The question here is at which biaxial strain in the (001) plane the band gap of TiO2 (I4_1/amd) reaches 2.271 eV, within 0.020 eV, and we answer it with LDA calculations in FLEUR. Structure relaxation was done separately with PBEsol before the calculations shown here. Because runs can only be done at -3, -2, -1 and 0 %, the question has to be settled at one of these settings.

The first run, at 0 %, gives 2.034 eV.
The first run used the setting at the very end of the range, and its result came out too low. That leaves only the settings on one side of it, so the next run used -2 %, which gave 2.264 eV.
With that, the result sits within the tolerance of the target, and the search closes after two runs.